The question is at which shear strain between [001] and [110] the mean nearest-neighbour distance of AlNi (CsCl type) reaches 2.4420 Å, to within 0.0050 Å. We answer it by calculation with PBEsol in SIESTA 5.4.2. It is worth stating the constraint explicitly: the only settings available for runs are 0, +2.25, +4.5 and +6.75 %.

The first calculation is done at +6.75 %. It gives 2.4064 Å. The first run used a setting at one end of the available range, and its value came out too low. Only settings on one side remain, so the next run uses +2.25 %. It gives 2.4589 Å. If we draw a straight line through the last two points, it meets the target near +3.7 %. We take +4.5 %, the closest setting we have, and obtain 2.4326 Å. Here the search ends without a match. The settings +2.25 % and +4.5 % are neighbours, and the target of 2.4420 Å falls between their results, but neither result lies within the tolerance. The closer of the two is +4.5 %, at 2.4326 Å. A straight line between the two results would reach the target at about +3.7 %.

In order of execution, the runs discussed so far are summarised below.

| strain (%) | mean nearest-neighbour distance (Å) |
|---|---|
| 6.75 | 2.4064 |
| 2.25 | 2.4589 |
| 4.5 | 2.4326 |